Screening crystals that contain lithium for a target band gap

Which of these 13 crystals that contain lithium has a band gap of 7.92 eV, within 0.20 eV? We calculate the band gap one candidate at a time, using HSE06 in the unnamed plane-wave code. All geometries come from a prior relaxation with PBEsol.

Known mean atomic mass for all candidates:

| candidate | structure | mean atomic mass (u) |
|---|---|---|
| LiNbO3 | R-3c | 29.6 |
| LiZn2O3 | C2/c | 30.9 |
| LiInO | P-42m | 45.9 |
| LiCuBrF | P3m1 | 42.3 |
| Li3PO4 | Pmn2_1 | 14.5 |
| KNa2LiO2 | I4mm | 20.7 |
| LiMn2O3 | C2/c | 27.5 |
| Li4MgZnSiGeO8 | Pm | 21.6 |
| Li2CdCo6Si3 | Cmmm | 47.0 |
| LiCo2Si | Heusler | 38.2 |
| LiMn2FeO6 | R3 | 26.9 |
| LiYSe2 | R-3m | 63.4 |
| LiInTe2 | I-42d | 94.2 |

Guide for the choice: among crystals that contain lithium, a higher mean atomic mass has mostly come with a smaller band gap in earlier results.

The first run is on Li2CdCo6Si3. It gives 0.00 eV.

Below target. Next candidate: Li3PO4, whose mean atomic mass is lower at 14.5 u. Result: 7.94 eV.

This is the crystal that was looked for. The search ends after two runs.